A band gap of 1.59 eV, to within 0.10 eV, is sought among 10 crystals of four elements. One candidate at a time is calculated with PW91 in GPAW. In the following table, the formation energy known from earlier calculations is shown for each candidate.

```
candidate,structure,formation energy (eV/atom)
YScAlN3,P3m1,-1.50
Mg4TeSeS2,P3m1,-1.26
ScAlGaN3,P3m1,-1.02
Y2ScAlO6,P4/mmm,-3.17
SiGePbC,R3m,0.57
La2ScAlO6,P4/mmm,-3.36
Al2In2As3P,Amm2,-0.39
LuNi2B2C,I4/mmm,-0.53
BaCaSn2O6,Fm-3m,-2.15
SnGeSiC,R3m,0.37
```

Among crystals of four elements, those with a higher formation energy have mostly been found to have a smaller band gap. The choice is guided accordingly. The first crystal calculated is LuNi2B2C, with a band gap of 0.00 eV. Too low a value calls for a lower formation energy, and Y2ScAlO6, with -3.17 eV/atom, is calculated next, yielding 2.45 eV. A straight line through the last two results puts the target at a formation energy of about -2.24 eV/atom. Of the candidates left, BaCaSn2O6 comes nearest, at -2.15 eV/atom. It gives 0.99 eV. On the basis of the results obtained and the rule by which the search was guided, the wanted crystal is expected to have a formation energy between -3.17 eV/atom and -2.15 eV/atom. No untried candidate falls within this range, and the search is therefore closed without a match. The closest result, 0.99 eV, was obtained for BaCaSn2O6.